We sought to identify which of 13 single layers has an effective hole mass of 0.760 mₑ, to within 0.100 mₑ, by calculating the effective hole mass of one candidate at a time with LDA in VASP 6.6.1. Prior to these calculations, all structures were relaxed with PBE+D3(BJ).

For reference, the previously calculated minimum direct gap of each candidate is given in the table.

<table>
<tr><th>candidate</th><th>minimum direct gap (eV)</th></tr>
<tr><td>GaS</td><td>2.5</td></tr>
<tr><td>As4Se3S3</td><td>0.9</td></tr>
<tr><td>AlAgCl4</td><td>3.2</td></tr>
<tr><td>Bi3SbTe6</td><td>1.1</td></tr>
<tr><td>W3Se2S4</td><td>1.9</td></tr>
<tr><td>CuTe2Cl</td><td>1.1</td></tr>
<tr><td>ZrSnSe3S</td><td>0.9</td></tr>
<tr><td>InBiSe3</td><td>1.4</td></tr>
<tr><td>MgSn3O4</td><td>2.5</td></tr>
<tr><td>MoSe2</td><td>1.6</td></tr>
<tr><td>WMoSe3S</td><td>1.5</td></tr>
<tr><td>InSe</td><td>1.6</td></tr>
<tr><td>GaSe</td><td>2.0</td></tr>
</table>

Among single layers, earlier results show that a larger minimum direct gap generally goes with a larger effective hole mass. This trend guided the choice of candidates.

MgSn3O4 was calculated first, with an effective hole mass of 2.986 mₑ. With the result above the target, the search moved to InBiSe3, whose minimum direct gap is smaller at 1.4 eV, and obtained 0.422 mₑ. Fitting a straight line to the last two results suggests a minimum direct gap of roughly 1.5 eV. WMoSe3S, at 1.5 eV, is the closest of the candidates left and gave 0.554 mₑ. With the result below the target, the search moved to MoSe2, whose minimum direct gap is larger at 1.6 eV, and obtained 0.662 mₑ. This crystal thus satisfies the target of 0.760 mₑ and concludes the search.